Worked exercise: using PBEsol in VASP 6.6.1, determine the biaxial strain in the (0001) plane for which the density of PdS (NiAs type) equals 7.17 g/cm³ to within 0.01 g/cm³. The settings at which a run can be made are -2, -1, 0, +1 and +2 %, and none besides.

The opening run is made at -1 %, and it returns 7.37 g/cm³. As the current value is too high and stretching a crystal usually lowers its density, the search moves to 0 %. This gives 7.31 g/cm³. From a linear estimate, about +2.3 % should hit the target. The closest available setting is +2 %, and its result is 7.17 g/cm³. This lies within the tolerance, so we are finished after three runs.